## Screening crystals that contain iron for a target bulk modulus

Using PBEsol in the unnamed plane-wave code, candidates from 14 crystals that contain iron are calculated in turn to find a bulk modulus of 215 GPa, within 5 GPa. Earlier calculations give the volume per atom of every candidate:

```
candidate,structure,volume per atom (Å³)
FeRu2Sn,Heusler,14.53
ThFe2Si2,I4/mmm,15.23
Sc2Zn4FeGe2,I4/mmm,16.41
AlFe2Mo,Heusler,12.08
FeAsI,Pmn2_1,18.72
LaFe2As2,I4/mmm,16.67
InFeCo2,Heusler,12.73
Fe3Si,Pm-3n,10.95
V2AlFe3,P4/mmm,11.34
Ba2FePbO6,Fm-3m,13.69
V4Fe4Bi3Sb,P-43m,16.45
ScCrFeCoO6,R3,9.70
Fe2NiSn,F-43m,13.02
FeRu2Pb,Heusler,15.20
```

Earlier results for crystals that contain iron show that those with a larger volume per atom mostly have a lower bulk modulus. This guides the choice.

First candidate: FeAsI, with a bulk modulus of 97 GPa.

Since the value is too low, Fe2NiSn is tried next for its smaller volume per atom of 13.02 Å³. It gives 171 GPa.

That is below the target, so the next candidate should have a smaller volume per atom: Fe3Si, whose volume per atom is 10.95 Å³. It gives 200 GPa.

Linear estimate from the last two results: a volume per atom of about 9.88 Å³. Next is ScCrFeCoO6 (9.70 Å³), the closest left, with 218 GPa.

Found after four runs: this crystal is within the tolerance of the target value.